Finding the pressure that gives Al5CoNi2Ru (Pmm2) a chosen density

I tried to determine the pressure at which Al5CoNi2Ru (Pmm2) reaches a density of 5.32 g/cm³, allowing a deviation of 0.03 g/cm³. All runs were done with PBEsol in VASP 6.6.1. I could only run the calculations at 0, 4, 8 and 16 GPa.

The first calculation was at 0 GPa, and the result was 5.15 g/cm³. Because pressure raises the density, and my value was too low, I tried 8 GPa next and obtained 5.44 g/cm³. I drew a straight line through my last two results, which crosses the target near 4.7 GPa. The nearest setting available was 4 GPa, giving 5.30 g/cm³. I reached the target at 4 GPa with a value of 5.30 g/cm³, after three runs.